Si3Ge3N8 (P-6): biaxial strain in the (0001) plane required for a target mean nearest-neighbour distance

For Si3Ge3N8 (P-6), the biaxial strain in the (0001) plane giving a mean nearest-neighbour distance of 1.760 Å within 0.001 Å is sought by calculation (PET-OMat-S+D3(BJ), UPET). Only the following settings are open for runs: -1.5, -0.75, 0, +0.75 and +1.5 %.

First run at 0 %: 1.766 Å. So far the value is too high. The next run uses -0.75 %, chosen because stretching a crystal usually moves its atoms apart. It gives 1.760 Å. The target was 1.760 Å, and this result is within tolerance. Done.